The question here is which biaxial strain in the (110) plane brings the strain normal to the plane of VO2 (rutile) to -0.411 %, with a tolerance of 0.090 %. The runs were done with PBEsol in Quantum ESPRESSO 7.5. Only the settings -2.4, -1.2, +1.2 and +2.4 % are available for runs.

At -1.2 %, the first result is 0.449 %. Our value is too high. It is known that a crystal that is stretched in a plane usually gets thinner across it. Following that, we try +1.2 % and obtain -0.446 %. This result is close enough to -0.411 %, so we stop here. If we interpolate between the runs, -0.411 % itself corresponds to about +1.11 %.